On the biaxial strain in the (001) plane required for a prescribed strain normal to the plane of Ni4Si3Ge (Pm)

The aim is to identify the biaxial strain in the (001) plane for which Ni4Si3Ge (Pm) exhibits a strain normal to the plane of −2.882 % within 0.300 %. The calculations employ PET-OMat-S as implemented in UPET. In the present work, only the settings -2.4, -1.2, +1.2 and +2.4 % were accessible to calculation.

An initial calculation at −2.4 % yields 2.912 %. The value obtained so far is too high. Since a crystal that is stretched in a plane usually gets thinner across it, the next run used −1.2 %, which gave 1.424 %. A linear estimate based on the last two runs places the target near +2.3 %. The closest available setting is +2.4 %, which yields −2.743 %. This falls within the tolerance, and the search is accordingly concluded.